Task: among 11 crystals of space group R3m that contain sulfur, find one with a volume per atom of 23.36 Å³, within 0.20 Å³. Each candidate is calculated in turn with LDA in CP2K 2026.2.

Each candidate's mean atomic mass is known in advance. It is given below.

```
candidate	mean atomic mass (u)
Ga2SeS	62.6
InAs3Se3S3	67.3
Hg5Se2S3	125.7
Al2SeS	41.2
CdPbSeS	107.7
SnPbCS	92.5
MnHgS2	79.9
GaS	50.9
CdSnSeS	85.5
Al4TeSe2S	53.2
In2SeS	85.2
```

We choose by mean atomic mass. For crystals of space group R3m that contain sulfur, a higher mean atomic mass has mostly gone with a larger volume per atom.

We begin with MnHgS2 and get 22.32 Å³.

The result is below the target. We pick a crystal with a higher mean atomic mass. This is SnPbCS, at 92.5 u. It gives 23.36 Å³.

The result meets 23.36 Å³. This is the crystal we sought, found after two runs.